The question is at which biaxial strain in the (001) plane the mean nearest-neighbour distance of Cs2IBr (P4/mmm) reaches 3.867 Å, within 0.002 Å. We answer it with MACE-MPA-0 calculations in MACE. Only -1.5, -1, -0.5 and 0 % are possible settings for a run here.

We start at -0.5 % and get 3.878 Å. So far the result is too high. The physics helps here: stretching a crystal usually moves its atoms apart. Following that, we run -1.5 % and obtain 3.857 Å. A straight line through the last two runs reaches the target at about -1.02 %. The nearest available setting is -1 %, and it gives 3.867 Å. The result matches 3.867 Å within the tolerance, which ends the search after three runs.